This search looks for a crystal with a mean nearest-neighbour distance of 2.5024 Å, within 0.0400 Å, among 12 crystals of space group R-3. Each candidate in turn gets a PBE calculation in GPAW.

We already know the mean atomic mass of each candidate. The values follow.

| candidate | mean atomic mass (u) |
|---|---|
| ZrMoH2O6 | 29 |
| La2WS6 | 73 |
| AlGaSe3 | 67 |
| AlInF6 | 32 |
| CaCdC2O6 | 27 |
| ZrCdB2O6 | 32 |
| CaTiO3 | 27 |
| GePbB2O6 | 40 |
| BaTiF6 | 37 |
| CdTiO3 | 42 |
| CdSnS3 | 65 |
| LiTaO3 | 47 |

The search draws on earlier results for crystals of space group R-3, which show that a higher mean atomic mass mostly comes with a larger mean nearest-neighbour distance. For the first candidate, ZrCdB2O6, the calculation yields a mean nearest-neighbour distance of 1.5562 Å. Since the value is too low, the next choice is La2WS6, with a higher mean atomic mass of 73 u. The calculation returns 2.4927 Å. With this result, the crystal matches the target, and the search finishes.